This example shows how to search for the biaxial strain in the (0001) plane that brings the density of ZrSiC2 (P6_3mc) to 4.56 g/cm³, within 0.01 g/cm³. Each run is an optB88-vdW calculation in VASP 6.6.1. You cannot pick any setting you like, though. A run can be carried out at -3, -2, -1 and 0 % only.

The first run, at 0 %, gives 4.42 g/cm³.

At the moment the value is too low. It helps to recall that stretching a crystal usually lowers its density. Following this, we choose -2 %, and the result is 4.56 g/cm³. This is near enough to 4.56 g/cm³, so we stop after two runs.